Which of 11 crystals of space group Pm that contain selenium has a mean nearest-neighbour distance of 2.704 Å, within 0.020 Å? The mean nearest-neighbour distance is calculated with PET-OMAD-S in UPET, one candidate at a time.

The candidates are listed below together with their known mean atomic mass.

| candidate | mean atomic mass (u) |
|---|---|
| Ge6Te2Se3S | 80.0 |
| Sc4Te3Se3 | 80.0 |
| Hg4SeS3 | 122.2 |
| Nb2Mo2Se5S | 80.5 |
| Ta3NbSe6 | 111.0 |
| Zn2Hg2TeSe3 | 112.1 |
| Mg2Zn2TeSe3 | 68.0 |
| Hg2Pb6Se5S3 | 133.5 |
| Zn4SeS3 | 54.6 |
| Cd6Sn2TeSe7 | 99.5 |
| Be3CdTe2Se2 | 69.1 |

Earlier results for crystals of space group Pm that contain selenium show that a higher mean atomic mass mostly goes with a larger mean nearest-neighbour distance. This is used to guide the choice of candidates. For Nb2Mo2Se5S, the first candidate, a mean nearest-neighbour distance of 2.514 Å is calculated. Too low a value calls for a higher mean atomic mass, and Zn2Hg2TeSe3, with 112.1 u, is calculated next, yielding 2.515 Å. As the value lies below the target, Hg2Pb6Se5S3 is selected, having a higher mean atomic mass of 133.5 u. It gives 2.726 Å. A straight line through the last two results puts the target at a mean atomic mass of about 131.3 u. Of the remaining candidates, Hg4SeS3 comes nearest (122.2 u) and gives 2.552 Å. On the basis of the results obtained and the rule by which the search was guided, the wanted crystal is expected to have a mean atomic mass between 122.2 u and 133.5 u. No untried candidate falls within this range, and the search is therefore closed without a match. The closest result, 2.726 Å, was obtained for Hg2Pb6Se5S3.